### Picking one of the crystals with the zinc-blende structure by its band gap

The task was to find a crystal with a band gap of 1.92 eV, within 0.08 eV, among 9 crystals with the zinc-blende structure. Calculations used HSE06 in the unnamed plane-wave code, one crystal after another. Each candidate came with a known mean atomic mass, shown below.

| candidate | mean atomic mass (u) |
|---|---|
| NiN | 36.4 |
| BP | 20.9 |
| CdTe | 120.0 |
| MnTe | 91.3 |
| CdS | 72.2 |
| BN | 12.4 |
| HgTe | 164.1 |
| BAs | 42.9 |
| CdSe | 95.7 |

The choice followed earlier results for crystals with the zinc-blende structure. In these, the band gap was mostly smaller where the mean atomic mass was higher.

First came NiN. Its band gap was 0.00 eV. The result was below the target. We chose BN, whose mean atomic mass was lower at 12.4 u. It gave 5.81 eV. A linear estimate placed the target at a mean atomic mass of about 28.5 u. Among the remaining crystals, BP was closest at 20.9 u. It came out at 1.95 eV. This was the one. It met the target of 1.92 eV, and the search ended after three runs.